Let's find, for BaFe2AsP (I4mm), the strain along [110] under uniaxial stress at which the volume per atom is 19.27 Å³, allowing 0.02 Å³ either way. The calculations are done with PET-OMat-S in UPET. The runs available to us cover 0, +1.2, +2.4 and +3.6 %, and nothing in between.

Starting with +2.4 %, the result is 19.40 Å³. With the value too high, and given that stretching a crystal usually gives it more volume, the next setting to try is 0 %. It gives 19.15 Å³. If the change were linear, the target would be at about +1.2 %. Nearest to that is +1.2 %, and the run there gives 19.28 Å³. That is within the tolerance, so we stop.